## Pressure needed for a given lattice parameter c in Si5Ge7 (Cm)

Question: at which pressure does the lattice parameter c of Si5Ge7 (Cm) reach 9.293 Å, within 0.005 Å? Calculations with PBEsol in GPAW answer it. Only the settings 0, 1, 2 and 3 GPa are available for runs.

First run: 0 GPa, giving 9.400 Å. So far the value is too high, and pressure usually shortens the lattice parameters. Hence the next run uses 2 GPa. Result: 9.326 Å.

By a straight line through the last two points, the target lies at about 2.9 GPa. 3 GPa is nearest and gives 9.292 Å. This lies within the tolerance of the target, so no further run is needed. Total: three runs.